Looking for a density of 5.1 g/cm³ within 0.3 g/cm³ among 16 crystals of space group C2, calculating one candidate at a time with r2SCAN in VASP 6.6.1. We already have the mean atomic mass for all candidates, listed here:

| candidate | mean atomic mass (u) |
|---|---|
| Zr3Ge3N8 | 43.12 |
| Pd7PtMo4 | 110.32 |
| Sc6TaNbO14 | 34.89 |
| Hf3Ge3N8 | 61.82 |
| V4Pd5Pt3 | 110.09 |
| Ta2Pb3O8 | 85.50 |
| ZnCuAgSnSe4 | 83.92 |
| La3Y3Nb2O14 | 49.69 |
| Ge7Sn5 | 91.83 |
| Al2In4B2Sb3As5 | 79.67 |
| Al3GaFe2 | 43.73 |
| ScIn3Bi2N6 | 74.28 |
| Si3C2O10 | 17.88 |
| Cu4SiSn3P8 | 55.39 |
| ZrTiFe2Pb2Bi2O12 | 63.76 |
| Hf2Si3Ge | 85.64 |

Earlier results for crystals of space group C2 show that those with a higher mean atomic mass mostly have a higher density, which helps pick the next candidate.

Starting with La3Y3Nb2O14: 5.9 g/cm³.

Too high, so we chose Al3GaFe2, with a lower mean atomic mass of 43.73 u. It gives 5.8 g/cm³.

The last result is above the target, so the search moves to a lower mean atomic mass. Sc6TaNbO14, with 34.89 u, gives 4.9 g/cm³.

This one fits 5.1 g/cm³ within the tolerance, so the search ends here after three runs.